Calculations with PBE+D3(BJ) in GPAW, made for one candidate at a time, are to find which of 12 sheets that contain antimony has an ionisation energy of 6.69 eV, within 0.07 eV. Previous calculations provide the band gap for all candidates.

\begin{tabular}{lrr}
\hline
candidate & form & band gap (eV) \\
\hline
AgSbBr4 & single layer & 1.424 \\
Bi5SbTe8Se & single layer & 0.816 \\
Sb4Se5S & 2 layers & 0.854 \\
Sb6Te8S & 2 layers & 0.430 \\
Bi2Sb4Te7Se2 & single layer & 0.627 \\
BiSb3Te5Se & single layer & 0.671 \\
Bi2Sb4Te6Se3 & single layer & 0.762 \\
SnBiSbTe4 & single layer & 0.687 \\
Bi2Sb4Te3Se6 & 2 layers & 0.490 \\
BiSbBr6 & 2 layers & 2.443 \\
SbBr3 & 2 layers & 2.361 \\
Bi4Sb2Te9 & 2 layers & 0.476 \\
\hline
\end{tabular}

Earlier results for sheets that contain antimony show that those with a larger band gap mostly have a higher ionisation energy. This relation guides the choice among the candidates.

First, Bi5SbTe8Se is calculated. Its ionisation energy comes out as 5.20 eV.

Too low a result calls for a larger band gap. The choice falls on SbBr3, whose band gap is 2.361 eV, and it gives 6.59 eV.

The result is too low. The next candidate therefore has a larger band gap: BiSbBr6, at 2.443 eV, which gives 6.68 eV.

With this result the search is complete after three runs, and this crystal is the one sought.